# Searching among crystals of four elements for a target band gap

Among 16 crystals of four elements, one is sought with a band gap of 3.16 eV, within 0.20 eV. Since each band gap must be calculated with HSE06 in VASP, the candidates are taken one by one. All structures were first relaxed with r2SCAN, and the calculations were then performed on them.

Each candidate's mean atomic mass is available beforehand and is shown in the table.

```
candidate            mean atomic mass (u)
GaTlTeS (Fmmm)                        108
HfSiSn2O8 (C2/m)                       48
BaSrTi2O6 (P4mm)                       42
ZrTiN2O (I4mm)                         37
Mg4AsBr3Cl2 (P-62m)                    48
Hf2SiGeO8 (I-4m2)                      49
Ba2AlOsO6 (Fm-3m)                      59
ZrHfTa2O8 (Pm)                         63
Zr2HfSiO8 (Pm)                         43
Sc3AlIn3N7 (Cm)                        43
YSc2In2N5 (Cmcm)                       48
Na2BiSbO4 (C2)                         55
CdHgSeS (P3m1)                        106
SrGaBO4 (Pnma)                         33
Zn6Te3Se2S (P3m1)                      80
Zn2CdSeS2 (Cmc2_1)                     64
```

The choice is guided by earlier results for crystals of four elements, which show that those with a higher mean atomic mass mostly have a smaller band gap.

The calculation for Na2BiSbO4, the first candidate, yields 2.03 eV. Too low. We move to a lower mean atomic mass and take BaSrTi2O6, whose mean atomic mass is 42 u. The result is 3.29 eV. Since this is within the tolerance, this crystal is the one that was looked for.